The density of Hg3Te2Se (P3m1) depends on the strain along [0001] under uniaxial stress, and the task is to find the setting at which it equals 8.196 g/cm³ within 0.008 g/cm³. All calculations use LDA in CP2K. It should be kept in mind that the runs are restricted to the settings -3.6, -2.4, -1.2 and 0 %.

The search begins at 0 %, where the result is 8.104 g/cm³.

Stretching a crystal usually lowers its density, as is known from physics. With the current value too low, this fixes the side on which the next setting lies, and -2.4 % was therefore run. Its result was 8.182 g/cm³.

The change was in the right direction, though too small, and the setting is therefore taken further, to -3.6 %. The result is 8.221 g/cm³.

The closest result is that of -2.4 %, with 8.182 g/cm³. It belongs to one of the two neighbouring settings -3.6 % and -2.4 %, whose results enclose the target of 8.196 g/cm³ without either falling within the tolerance. A straight line between them reaches the target at about -2.8 %.